### Setting share of Sn replaced by C to obtain a target mean nearest-neighbour distance for Si5Sn (P3m1)

Runs with GFN1-xTB in tblite were made to find the share of Sn replaced by C at which Si5Sn (P3m1) had a mean nearest-neighbour distance of 2.2762 Å, within 0.0100 Å. The workflow allowed runs at 0, 25, 50 and 75 % and at no other settings.

The search began at 75 %, which gave 2.2256 Å. The first run sat at one end of the range of settings and fell short of the target. With settings left on one side only, 25 % was chosen next. It gave 2.3395 Å. The last two runs, joined by a straight line, pointed to about 53 %. At 50 %, the closest available setting, the result was 2.2768 Å. The result lay close enough to the target of 2.2762 Å, so the search stopped here.